Task: find the biaxial strain in the (0001) plane at which TiS2 (CdI2 type) has a volume per atom of 17.49 Å³ (tolerance 0.06 Å³). Calculations are run with PBE+D3(BJ) in GPAW 26.7.0. Only the settings -1.5, 0, +1.5 and +3 % are available for calculation.

The first run is made at 0 %. Result: 17.93 Å³. Because stretching a crystal usually gives it more volume, and the value obtained so far is too high, the search was moved to -1.5 %. This run gave 17.51 Å³. The value is within the tolerance, and the search was stopped here, after two runs.